Locating a target band gap among crystals of space group R3

Calculations with rSCAN in VASP 6.6.1 are made for one candidate at a time, to find which of 12 crystals of space group R3 has a band gap of 2.5 eV within 0.1 eV. Earlier calculations give the following values of the volume per atom for the candidates.

```
candidate,volume per atom (Å³)
Ru4Si3Ge,13.41
Li2BiSbO6,11.81
ScAlGaInO6,10.40
LiTaNbAgO6,11.64
AlGaIn2O6,10.58
Ag6BiPS6,21.93
Ag6SbPS6,21.96
LiTa2AgO6,11.53
AlGa2InS6,18.87
Ag6AsPS6,21.39
Ru4Si3Pb,14.60
Sc2AlGaO6,10.20
```

For crystals of space group R3, a larger volume per atom has mostly been found together with a smaller band gap. The next candidate is chosen on this basis. The search starts with AlGaIn2O6, giving 2.9 eV. Too high a value is obtained, so the search moves to a larger volume per atom. For Li2BiSbO6, with 11.81 Å³, the result is 2.2 eV. With a straight line through the last two results, the target is placed at a volume per atom of about 11.28 Å³. Of the candidates left, LiTa2AgO6 is nearest, at 11.53 Å³, and the result is 2.7 eV. The result exceeds the target, and a candidate with a larger volume per atom is therefore chosen, namely LiTaNbAgO6 (11.64 Å³). It yields 2.4 eV. The crystal sought is thus found after four runs.